Searching crystals that contain silicon for a target elastic constant C13

Among 10 crystals that contain silicon, we look for an elastic constant C13 of 55 GPa within 4 GPa, computing each candidate with MACE-MPA-0 in MACE.

The following table gives the volume per atom of the candidates, as obtained in earlier calculations.

| candidate | structure | volume per atom (Å³) |
|---|---|---|
| Cd4SiSnO8 | I-4 | 15.3 |
| ZrHfSiGeO8 | I-4m2 | 11.6 |
| Si6GeSn2C7 | P3m1 | 13.1 |
| SiGe2Pb | R3m | 26.4 |
| Co3Ni4Si4 | P3m1 | 11.4 |
| Si2SnC3 | P3m1 | 12.4 |
| Co3Ni2Si10 | I4/mmm | 13.1 |
| Ti6SiGe2 | P-62m | 16.0 |
| TaNbSiC | P4/mmm | 13.9 |
| MgCu2SiSe4 | P-3m1 | 23.8 |

Among crystals that contain silicon, a larger volume per atom has mostly gone together with a lower elastic constant C13 in earlier results, and the search makes use of this.

We start with ZrHfSiGeO8. The calculation gives 140 GPa. Since the result is too high, we go to a larger volume per atom: MgCu2SiSe4, at 23.8 Å³, gives 37 GPa. Too low. Next comes Cd4SiSnO8, with a smaller volume per atom of 15.3 Å³. We obtain 58 GPa. With its value inside the tolerance around the target of 55 GPa, this crystal completes the search after three runs.